At what thickness of a film with (001) faces does the minimum direct gap of YSc2N3 (Cmcm) come to 0.70 eV, within 0.03 eV? Calculations with r2SCAN+D3(BJ)-ATM in the unnamed plane-wave code answer this. The computed data cover only the settings 4.7, 7, 9.3 and 11.7 Å.

A first calculation at 4.7 Å yields 1.04 eV.

The next run uses 7 Å and gives 0.69 eV. It lies on the only remaining side, because the first run, at an extreme setting, was too high. As this lies within the tolerance, no further runs are needed. The search took two runs.